## How the biaxial strain in its plane sets the ionisation energy of Sb2Te2S (single layer)

The question here is at which biaxial strain in its plane the ionisation energy of Sb2Te2S (single layer) comes to 6.005 eV, to within 0.009 eV. Calculations with PBE0@PBE in GPAW are used to find it. The crystal structures were not relaxed with the same method. That step had already been done with r2SCAN. Keep in mind that runs are possible at -2.4, -1.2, 0, +1.2 and +2.4 % and at no other settings.

The first run, at 0 %, gives 5.927 eV. This is too low, and a single run does not tell us which way to go, so we make a second run at −1.2 %. It gives 5.816 eV. Fitting a straight line to the last two points, we expect the target at roughly +0.8 %. The closest available choice, +1.2 %, yields 6.003 eV. This value is close enough to the target, so the search is finished.